## A prescribed Fermi velocity for TaN (rock salt) and the pressure required to reach it

For TaN (rock salt), the pressure is sought at which the Fermi velocity amounts to 9.75 ×10⁵ m/s, with a tolerance of 0.01 ×10⁵ m/s. Calculations with optB88-vdW in Quantum ESPRESSO serve to find it. The settings open to calculation are restricted to 0, 2.5, 5 and 7.5 GPa.

The starting point is 7.5 GPa, for which 9.82 ×10⁵ m/s is found. The first run was made at the outermost setting available, and the value it gave lies above the target. Only settings on one side therefore remain, and the next run is made at 5 GPa, which gives 9.75 ×10⁵ m/s. This value lies within the tolerance of the target, so the search is concluded after two runs.